This experiment determines, with PBE in VASP 6.6.1, the share of Sb replaced by Bi at which Ga3InSb3P (R3m) has a volume per atom within 0.10 Å³ of 31.50 Å³. Only the settings 0, 33.3, 66.7 and 100 % are available for the calculations.

Starting at 0 %, the calculation yields 29.03 Å³. Since the result at the extreme setting was already too low, the search continues on the one remaining side with 33.3 %, which gives 29.82 Å³. Right direction, insufficient step. Next run at 100 %: 31.51 Å³. This is within the tolerance, and the search ends. Interpolation between runs: exactly 31.50 Å³ at about 99.6 %.